At which biaxial strain in the (001) plane does the mean nearest-neighbour distance of Ti2N2O (Cc) come to 1.872 Å, within 0.001 Å? This was determined from PET-OMat-S calculations performed in UPET. Runs are available at -3.6, -2.4, -1.2 and 0 % and at no other settings.

We began at -1.2 %, which yielded 1.888 Å. It is known that stretching a crystal usually moves its atoms apart. With the current value too high, the search moved to -3.6 %, where the result was 1.872 Å. With this value inside the tolerance, the search was concluded.